To find the biaxial strain in the (10-10) plane at which Lu3CuTe2S3 (P-62m) has a minimum direct gap of 1.467 eV (within 0.003 eV), calculations were run with PBEsol+D3 using SIESTA. Before these calculations, all structures were relaxed with a different method, PBE. The data set contains runs for -3, -1.5, 0, +1.5 and +3 %, and for no other settings.

The search starts at 0 %, where the result is 1.429 eV. The value is below the target, and a single run does not show the direction to take. A second run at +1.5 % gives 1.467 eV. This meets the target of 1.467 eV within the tolerance. The search took two runs in total.